Among 10 crystals of space group Imm2, one with a formation energy of -1.463 eV/atom, within 0.080 eV/atom, was sought. Candidates were calculated one after another with PBE, using VASP. Earlier calculations had given the mean nearest-neighbour distance for each candidate, listed in the table below.

| candidate | mean nearest-neighbour distance (Å) |
|---|---|
| Ti2Mo2CN | 2.0381 |
| Y2Sc3Al2N7 | 2.1808 |
| Zn3Ge3P4F4 | 2.1308 |
| CoPtRuSi6 | 2.3603 |
| CoNi2Cu4 | 2.4827 |
| K2La2Sb2O | 2.8169 |
| HfAl2PbO6 | 1.9801 |
| CaZn6O7 | 2.0172 |
| Na2LiAg2F5 | 2.2842 |
| In5Sb4As | 2.7983 |

For crystals of space group Imm2, earlier results indicated that the formation energy was mostly higher where the mean nearest-neighbour distance was larger. This rule guided the search.

1. The calculation for CoPtRuSi6, the starting candidate, gave -0.409 eV/atom.
2. A candidate with a smaller mean nearest-neighbour distance was needed because the result was too high. HfAl2PbO6, with 1.9801 Å, gave -2.607 eV/atom.
3. A straight line through the last two results put the target at a mean nearest-neighbour distance of about 2.1780 Å. Of the remaining candidates, Y2Sc3Al2N7 came nearest, at 2.1808 Å, and it gave -1.497 eV/atom.

The crystal therefore met the requirement, and the search stopped here.